Among 11 crystals that contain calcium, the question is which has a density of 3.81 g/cm³, within 0.06 g/cm³. To answer it, candidates are calculated in turn with r2SCAN in VASP 6.6.1. Each candidate's mean atomic mass is known from the start and appears in the following table.

| candidate | structure | mean atomic mass (u) |
|---|---|---|
| CaO | R3m | 28.04 |
| CaO | zinc blende | 28.04 |
| CaAl2Cu2 | I4/mmm | 44.23 |
| Ca3MgF8 | Cmmm | 24.71 |
| CaTi | CsCl type | 43.97 |
| NaCaI3 | cubic perovskite | 88.75 |
| CaB6 | Pm-3m | 14.99 |
| Ca2Si | antifluorite | 36.08 |
| CaHI | P4/nmm | 56.00 |
| CaB2 | P6/mmm | 20.57 |
| CaIrSi3 | I4mm | 63.31 |

For crystals that contain calcium, previous results suggest a simple guide: where the mean atomic mass is higher, the density is mostly higher as well. The candidates are picked with this in mind. The first calculation, for Ca3MgF8, gives a density of 3.27 g/cm³. That is too low, so the next candidate has a higher mean atomic mass: Ca2Si, with 36.08 u. It gives 1.96 g/cm³. The result for Ca2Si moved away from the target, against the rule of thumb, so the mean atomic mass is not all that counts. The search continues. Since the result lies below the target, we turn to a crystal with a higher mean atomic mass. This is CaHI, at 56.00 u, and it gives 3.79 g/cm³. This is close enough to 3.81 g/cm³, so this crystal is the answer to the search.